At which isotropic strain does the volume per atom of InAs (zinc blende) reach 32.5 Å³, within 0.2 Å³? r2SCAN calculations in the unnamed plane-wave code are used to find out. Runs are restricted to 0, +1.74, +2.79 and +4.47 %, with no intermediate settings possible.

The first run, at 0 %, gives 28.5 Å³. The value so far is too low. Since a stretched lattice has more volume per atom, the next run uses +2.79 %, which gives 30.9 Å³.

A straight line through the two latest results crosses the target at roughly +4.7 %. With +4.47 % as the nearest available setting, the run gives 32.5 Å³. This meets the target within the tolerance, which ends the search.